### Screening crystals that contain oxygen for a target longitudinal speed of sound

Among 11 crystals that contain oxygen, I am looking for one with a longitudinal speed of sound of 4.748 km/s, within 0.200 km/s. I calculate the longitudinal speed of sound one candidate at a time with BEEF-vdW in VASP.

Here is the mean atomic mass of every candidate, known in advance.

| candidate | structure | mean atomic mass (u) |
|---|---|---|
| Sr2Sb2S3O2 | C2/m | 60.77 |
| BaBiAsO6 | P312 | 57.47 |
| TiZn2GeO6 | R3 | 34.73 |
| TiO2 | Fd-3m | 26.62 |
| Ca3SiO | Pm-3m | 32.86 |
| LuGaO3 | cubic perovskite | 58.54 |
| RuSiO4 | Cmmm | 32.19 |
| RuGeO4 | Cmmm | 39.62 |
| BiO2 | C2/c | 80.33 |
| ScAuO2 | R-3m | 68.48 |
| NbAlPb2O6 | Fm-3m | 63.03 |

I used a trend from earlier results for crystals that contain oxygen. Those with a higher mean atomic mass mostly have a lower longitudinal speed of sound.

I started with NbAlPb2O6. Its longitudinal speed of sound comes out as 5.805 km/s.

Above target, so the next candidate is ScAuO2, with a higher mean atomic mass of 68.48 u. It gives 4.846 km/s.

This crystal meets the target of 4.748 km/s, and I stopped the search here.